## BeS (zinc blende): setting the band gap by pressure

Sought here is the pressure that gives BeS (zinc blende) a band gap of 4.19 eV within 0.01 eV. The values come from G0W0@PBE in VASP. Relaxation of the structures had been done with PBEsol ahead of these runs. At settings other than 0, 3, 6 and 9 GPa, no runs can be done.

The search begins at 0 GPa, with a result of 4.41 eV. Too high: that was the outcome of the first run, made at the end of the available range. With the search now confined to one side, 3 GPa is tried next and gives 4.33 eV.

Following a straight line through the last two runs leads to about 8.2 GPa. At 9 GPa, nearest to that, the result is 4.19 eV. This falls within the tolerance, so the search for 4.19 eV ends with three runs.